### Longitudinal speed of sound as the selection criterion among crystals of space group P2/m

Among 13 crystals of space group P2/m, one with a longitudinal speed of sound of 7.688 km/s, within 0.200 km/s, was sought. Candidates were calculated one after another with MACE-MPA-0 in MACE.

Each candidate's mean nearest-neighbour distance, as obtained in earlier calculations, is given in the following table.

<table>
<tr><th>candidate</th><th>mean nearest-neighbour distance (Å)</th></tr>
<tr><td>YSc2InN4</td><td>2.2931</td></tr>
<tr><td>YScInN3</td><td>2.3370</td></tr>
<tr><td>PdPt5Sn8</td><td>2.7445</td></tr>
<tr><td>MnFeNi3Pd3</td><td>2.6000</td></tr>
<tr><td>Fe2CoNi</td><td>2.5060</td></tr>
<tr><td>Pd5PtSn8</td><td>2.7522</td></tr>
<tr><td>Ru5Si3Ge2</td><td>2.5451</td></tr>
<tr><td>SiGe3O8</td><td>1.8550</td></tr>
<tr><td>YSc4GaN6</td><td>2.2429</td></tr>
<tr><td>NbWMo2</td><td>2.7537</td></tr>
<tr><td>Sn4Pb2Se3S3</td><td>2.9899</td></tr>
<tr><td>NaLiMn2O4</td><td>2.0494</td></tr>
<tr><td>Zr3GeO8</td><td>2.0309</td></tr>
</table>

For crystals of space group P2/m, earlier results indicated that the longitudinal speed of sound was mostly lower when the mean nearest-neighbour distance was larger. Candidates were picked on that basis. The first candidate was Fe2CoNi, with a calculated longitudinal speed of sound of 5.211 km/s. Below target, so the search moved to a smaller mean nearest-neighbour distance: Zr3GeO8 (2.0309 Å) gave 7.568 km/s. This crystal met the target, so the search stopped here.